Among 12 crystals that contain europium, we look for one whose volume per atom equals 26.70 Å³ within 0.70 Å³. VASP calculates the volume per atom at the PBE+U level for one candidate at a time.

The following table gives the mean atomic mass of every candidate.

```
candidate   structure  mean atomic mass (u)
EuAl2Au2       P4/nmm                   120
Eu4PdSn         F-43m                   139
EuAgHg           Pnma                   153
Rb2EuIn7         Cmcm                   113
EuTa2Bi2O9       Aea2                    77
EuGd2Se4        I-42d                   112
KEuCr4As4      P4/mmm                    70
EuCo2C2        I4/mcm                    59
EuAu4Pb6        I-42m                   198
Eu2MoB2          Pnma                    84
LiEuErSe3        C2/m                    94
Eu2Ni5C3       P4/mbm                    63
```

Earlier results for crystals that contain europium show that a higher mean atomic mass mostly goes with a larger volume per atom. This guides the choice of the next candidate. The first calculation, for EuAl2Au2, returns a volume per atom of 21.29 Å³. Below target. Next comes EuAgHg, with a higher mean atomic mass (153 u), and the result is 27.15 Å³. This crystal fits the target of 26.70 Å³, and the search stops here.